Calculations with VASP 6.6.1 at the PBE+D3(BJ) level are applied to 12 crystals that contain tungsten, one at a time, to find a crystal whose formation energy is -0.808 eV/atom within 0.020 eV/atom.

Each candidate's mean atomic mass, known from the outset, is collected in the table that follows.

```
candidate          mean atomic mass (u)
ReW3Te4S4 (Pm)                      115
NbWTe2S2 (P3m1)                      99
ReW3S8 (Pmm2)                        83
WMoAs2I2 (Pm)                       114
ZrWTe2Se2 (P2/m)                    115
Ti2W2Se5S3 (Pm)                      80
TaWTe2Se2 (P-6m2)                   130
PtWS4 (P-6m2)                        85
TaWMo2Se8 (Pmm2)                     99
W2TeSe3 (Pmc2_1)                    122
HfVW2S8 (Pmm2)                       71
Ta2NbWSe8 (P3m1)                    106
```

Earlier results for crystals that contain tungsten show that those with a higher mean atomic mass mostly have a higher formation energy, and this trend guided the choice of candidates. ReW3Te4S4 is taken as the first candidate and yields -0.323 eV/atom. Too high a result leads next to ReW3S8, whose mean atomic mass of 83 u is lower, and the calculation gives -0.804 eV/atom. The crystal thus satisfies the requirement, and the search concluded after two runs.